I looked for a crystal among 12 crystals of three elements whose effective electron mass is 0.313 mₑ, allowing 0.010 mₑ either way, using PBEsol+D3(BJ) in VASP on one candidate at a time. Earlier calculations give the following minimum direct gap for the candidates:

| candidate | minimum direct gap (eV) |
|---|---|
| Mg5TeSe4 (I-4m2) | 2.08 |
| Ge2N2O (Imm2) | 3.00 |
| Al4As3P (Amm2) | 1.24 |
| In2SeS (R3m) | 0.49 |
| Mg2AsN3 (Cmc2_1) | 2.86 |
| LiBeP (P4/nmm) | 1.56 |
| MgZnO2 (R3m) | 1.65 |
| Al4SbAs3 (P-43m) | 0.61 |
| AlGa2As3 (P6_3mc) | 0.88 |
| CsCdF3 (cubic perovskite) | 4.47 |
| AlGa2P3 (P6_3mc) | 1.62 |
| AlGa2N3 (P6_3mc) | 2.60 |

I rely on a trend seen in earlier results for crystals of three elements: those with a larger minimum direct gap mostly have a larger effective electron mass.

I start with Al4As3P, which gives 0.293 mₑ. The value falls short, so the next candidate is LiBeP, with the larger minimum direct gap of 1.56 eV. I get 0.314 mₑ. This crystal meets the target within the tolerance, and I stopped after two runs.